Among 8 magnesium vacancies, the aim was a defect formation energy of 2.972 eV to within 0.100 eV. Each candidate was calculated in turn with MACE-MPA-0+D3(BJ) in MACE.

The table below lists the outward shift of the neighbours of each candidate from earlier calculations.

| candidate | crystal structure | defect | mean outward shift of neighbours (Å) |
|---|---|---|---|
| Mg2Al3GaO8 | Cm | Mg vacancy (site 2 of 2), cell of 27 atoms | 0.096 |
| Mg2Zn3CdTe6 | P3m1 | Mg vacancy (site 1 of 2), cell of 35 atoms | −0.273 |
| MgS | P6_3mc | Mg vacancy (site 1 of 4), cell of 47 atoms | −0.029 |
| MgZnSi2O6 | R3 | Mg vacancy, cell of 39 atoms | 0.053 |
| MgZnSeS | P3m1 | Mg vacancy, cell of 35 atoms | −0.245 |
| MgCl2 | CdI2 type | Mg vacancy, +1% biaxial strain in the (0001) plane, cell of 26 atoms | 0.117 |
| Mg2SiGeO6 | R3 | Mg vacancy (site 1 of 2), cell of 39 atoms | 0.065 |
| MgZn4O5 | R-3m | Mg vacancy, cell of 39 atoms | 0.124 |

We relied on a trend seen earlier for magnesium vacancies, where those with a larger outward shift of the neighbours mostly also had a higher defect formation energy.

For the first candidate, the Mg vacancy in MgS, the defect formation energy came out as 6.049 eV. The result was above the target, so the Mg vacancy in Mg2Zn3CdTe6 came next, at a smaller outward shift of the neighbours of −0.273 Å. It gave 2.908 eV. This crystal was the one sought, which ended the search.